On the pressure needed for a given minimum direct gap in CaSnB2O6 (R-3)

At which pressure does the minimum direct gap of CaSnB2O6 (R-3) reach 4.93 eV, within 0.04 eV? Calculations with PBE in GPAW answer this. Runs could be performed at 0, 4, 8, 12 and 16 GPa and at no other settings.

Starting at 0 GPa, the value obtained is 4.12 eV. With the first run placed at the extreme end of the range and its result too low, the search could only move in one direction. 4 GPa was therefore tried next, giving 4.35 eV. The direction was right, the distance not. At 8 GPa, further along, the value is 4.55 eV. A straight line through the last two runs reaches the target at about 15.6 GPa. The nearest available setting is 16 GPa, which gives 4.91 eV. The result falls within the tolerance, which concluded the search.